To find the pressure at which InB2SbN2 (P3m1) has a mean nearest-neighbour distance of 1.8680 Å within 0.0007 Å, runs at several settings are calculated with r2SCAN+D3(BJ) in VASP. Calculations are available only at 0, 1.5, 3 and 6 GPa.

Starting at 0 GPa, the result is 1.8719 Å.
So far the value is too high. It is known that pressure usually brings the atoms closer together, and this points to 3 GPa as the next setting. The calculation there gives 1.8644 Å.
On a straight line through the last two runs, the target falls at roughly 1.6 GPa. The next run is therefore at 1.5 GPa, which gives 1.8678 Å.
Since the value is now within the tolerance, no further runs are needed. The search took three runs in all.